### Finding the thickness of a film with (110) faces that gives Cs2SnCl6 (Fm-3m) its wanted minimum direct gap

For Cs2SnCl6 (Fm-3m), we search for the thickness of a film with (110) faces that yields a minimum direct gap of 4.523 eV within 0.020 eV, running HSE06@PBE calculations in GPAW. Before these calculations, the crystal structures had been relaxed with r2SCAN. We restrict the runs to 3.7, 7.3, 11 and 14.6 Å, and no intermediate settings are computed.

The search starts at 11 Å, where the result is 4.072 eV. The value lies below the target. One run alone does not reveal the direction, so we try 7.3 Å next and obtain 4.325 eV.

A further step in the same direction, to 3.7 Å, follows and gives 4.522 eV. This is within the tolerance of the target value, so the search ends.